Our aim was to tune the share of Se replaced by Te until the lattice parameter c of GaAuGeSe4 (I-4) came within 0.03 Å of 11.24 Å. All runs were done in the unnamed code with PBE. Our choice was restricted to the settings we could actually run, which were 0, 25, 50, 75 and 100 %.

At 75 %, the result is 11.66 Å. The result is too high. With only one point the direction is unclear, so we checked 100 % as well: 11.90 Å.

A linear estimate based on the last two runs gives about 31 %. We ran 25 %, as close to that as possible, and obtained 11.15 Å. The target falls between what we got at 25 % and at 75 %. We therefore ran 50 %, between the two, and got 11.30 Å. In the end no setting worked. The settings 25 % and 50 % are neighbours, and 11.24 Å falls between their results, yet both miss the tolerance. The nearest is 50 %, giving 11.30 Å, and a linear interpolation puts the target at roughly 40 %.